The aim here is to find the share of Sc replaced by Pb at which the lattice parameter a of ScS (rock salt) reaches 5.5368 Å, within 0.0400 Å. This is done with calculations using LDA in Quantum ESPRESSO 7.5. Calculations can only be carried out at the following settings: 0, 25, 50, 75 and 100 %.

The search starts at 0 %, where the result is 5.0971 Å. Since the first result was too low and it came from the setting at the very end of the range, the search had to move in the only direction left. This led to 50 %, which gave 5.5133 Å. This value is within the tolerance, so 50 % is the answer, with 5.5133 Å. In total, two runs were needed.